**Screening crystals that contain indium for a given bulk modulus**

This section searches 13 crystals that contain indium for a crystal with a bulk modulus of 67.52 GPa, allowing a deviation of 2.00 GPa. Calculations with PET-MAD-S 1.6 in UPET are carried out for one candidate after another.

From earlier calculations, the mean nearest-neighbour distance is known for every candidate. The values are shown below.

```
candidate     structure  mean nearest-neighbour distance (Å)
AlInBiAs           P3m1                               2.5815
Ga2In6Te6SeS         P1                               2.9170
GaInBiAs            R3m                               2.5766
Al5In2As7         I-4m2                               2.4900
Ba2MgInSiGe          Cm                               2.9689
GaIn2Te2Se         Immm                               2.9346
In4AuIr            R-3m                               2.7467
Ga2InSbP2          P3m1                               2.4700
Al3GaInSb5           Cm                               2.6806
InCuAg5Sn            Pm                               2.8753
Al5In2AsP6           Cm                               2.3977
GaIn3P4              Cm                               2.4617
In4As3P            Amm2                               2.6016
```

The choice is guided by earlier results for crystals that contain indium, in which a larger mean nearest-neighbour distance was mostly accompanied by a lower bulk modulus. Starting with AlInBiAs, the search obtains a bulk modulus of 49.69 GPa. Since the result is below the target, a crystal with a smaller mean nearest-neighbour distance is chosen next. This is Al5In2AsP6, whose mean nearest-neighbour distance is 2.3977 Å, and its result is 72.60 GPa. Drawing a straight line through the two most recent results points to a mean nearest-neighbour distance near 2.4385 Å. Among the crystals left, GaIn3P4, at 2.4617 Å, is nearest, and its result is 67.45 GPa. Since this result is within the tolerance of the target value, the search among the candidates is complete.